The task is to find which of 13 crystals that contain germanium has a band gap of 0.799 eV, within 0.100 eV. The band gap is calculated for one candidate at a time, with HSE06@PBE in GPAW. All structures had been relaxed with rev-vdW-DF2 before the properties were calculated with a different method.

What we know beforehand is the mean atomic mass of every candidate, listed here:

| candidate | mean atomic mass (u) |
|---|---|
| Ge3SnBr8 (P-6m2) | 81.3 |
| Ge4Se3S (Cc) | 69.9 |
| Ge3PbTe3S (Pm) | 105.0 |
| GeBi3SbS7 (P3m1) | 87.1 |
| Ge5Sn3TeSe7 (Pm) | 87.5 |
| Ge2Sb2S5 (P-3m1) | 61.0 |
| CdGe2I6 (P-3m1) | 113.2 |
| GeSnO2 (Pnma) | 55.8 |
| GePbO2 (P4mm) | 78.0 |
| GeC (P-6m2) | 42.3 |
| MgSi2GeO6 (R3) | 24.9 |
| Ge4S3O (Pm) | 50.3 |
| GeSiO3 (R-3) | 29.7 |

Earlier results for crystals that contain germanium show that those with a higher mean atomic mass mostly have a smaller band gap, and we use this to guide the choice of the next candidate. We start with GeC and obtain a band gap of 2.107 eV. The value is too high. A higher mean atomic mass should help, so we take GePbO2, whose mean atomic mass is 78.0 u, and obtain 1.677 eV. That is too high, so the next candidate should have a higher mean atomic mass: Ge3PbTe3S, with 105.0 u, which gives 0.737 eV. We have therefore found the crystal in question and can stop here.